At which biaxial strain in the (0001) plane does the density of In5BiSb4 (R3m) come to 5.811 g/cm³, within 0.010 g/cm³? This is answered with calculations in UPET, using PET-OMat-S+D3(BJ). Calculations are available only at 0, +0.8, +1.6 and +2.4 %.

The first run is at +2.4 %. It gives 5.713 g/cm³. The current value is too low. From physics, stretching a crystal usually lowers its density. The search therefore moves to +1.6 %. This run gives 5.777 g/cm³.

By a linear estimate, the target lies at about +1.18 %. We take the nearest available setting, +0.8 %. The result is 5.837 g/cm³. Between +0.8 % and +1.6 % the result passes the target of 5.811 g/cm³. Neither of these neighbouring settings lands within the tolerance. There is no further setting between them. The closest is +0.8 %, giving 5.837 g/cm³. Linear interpolation places the target at about +1.15 %.